### Share of Ti replaced by Sn as a control on the lattice parameter a of TiO2 (P6_3/mmc)

This search looks for the share of Ti replaced by Sn that brings the lattice parameter a of TiO2 (P6_3/mmc) to 5.952 Å within 0.020 Å. All runs use MACE-MPA-0 in MACE. Only the settings 0, 25, 50, 75 and 100 % were available for the runs.

The search begins at 50 %, with a result of 6.147 Å.

A second run at 0 % is needed, because the value is too high and one point alone does not show the direction. It gives 5.938 Å.

This is within the tolerance, and the search ends after two runs.

For exactly 5.952 Å, interpolation between the runs gives about 3.3 %.